# A prescribed volume per atom for Co3NiCu2 (Cm) and the strain along [010] under uniaxial stress required to reach it

It is asked at which strain along [010] under uniaxial stress the volume per atom of Co3NiCu2 (Cm) reaches 11.35 Å³, within 0.01 Å³. The question is answered by calculations with MACE-MPA-0 in MACE 0.3.16. The settings open to calculation are restricted to -2, -1, 0, +1 and +2 %.

A first calculation is made at 0 %, giving 11.29 Å³. Because the current result is too low and stretching a crystal usually gives it more volume, the search proceeds to +2 %. The value found there is 11.39 Å³.

A straight line through the last two runs reaches the target at about +1.2 %. The nearest available setting is +1 %, which gives 11.34 Å³. This value lies within the tolerance of the target, so the search is concluded after three runs.